## Finding the thickness of a film with (11-20) faces for a set mean nearest-neighbour distance in TaNb2N3 (P-6m2)

Here, PET-OMat-S calculations in UPET 0.3.1 locate the thickness of a film with (11-20) faces that gives TaNb2N3 (P-6m2) a mean nearest-neighbour distance of 2.149 Å to within 0.002 Å. Runs are possible at 4.4, 5.9, 7.3 and 8.8 Å only.

The first run, at 7.3 Å, gives 2.139 Å. Too low so far. Since one run cannot show the direction, the search tries 4.4 Å next, which gives 2.102 Å. That step led away from the target, so the search turns to 8.8 Å and obtains 2.150 Å. The value falls within the tolerance of the target, which ends the search.